Calculations with PBEsol in VASP 6.6.1, done one candidate at a time, were used to find which of 15 crystals of four elements has a mean nearest-neighbour distance of 2.7566 Å, within 0.0400 Å.

Candidates with their known mean atomic mass:

| candidate | mean atomic mass (u) |
|---|---|
| LaEuV2O8 (I-4m2) | 43.40 |
| Cr2Mo2CN3 (P-3m1) | 43.74 |
| InAg7AuPb (Pm) | 127.41 |
| YIn3As2Br6 (Fmmm) | 88.55 |
| Al2Co2CuIr (P-4m2) | 71.27 |
| CaHfAl2O6 (I-42m) | 36.85 |
| AlIn3SbP3 (Cm) | 73.27 |
| YAl3P2N2 (Cm) | 32.48 |
| ZnAl2GeN4 (Pm) | 31.00 |
| La2AlGa3Ni2 (Amm2) | 78.92 |
| Cs3Mg3Br5Cl4 (P-1) | 67.53 |
| TiAl2Co2Ni (P-4m2) | 46.40 |
| Al2Ga2Sb3N (Pm) | 71.59 |
| Cs2LiSbI6 (Fm-3m) | 115.59 |
| Ca2MnPbO6 (I4/m) | 43.83 |

For crystals of four elements, previous results show a trend: higher mean atomic mass, mostly larger mean nearest-neighbour distance. The choice of candidates follows it.

The calculated mean nearest-neighbour distance of YAl3P2N2, the first candidate, is 2.0642 Å. Below target, so the next candidate has a higher mean atomic mass: La2AlGa3Ni2 at 78.92 u. It gives 2.6147 Å. Fitting a line through the last two results gives a mean atomic mass of roughly 90.89 u. Of the remaining crystals, YIn3As2Br6 comes closest with 88.55 u, and gives 2.7193 Å. This crystal meets the target within the tolerance. Total: three runs.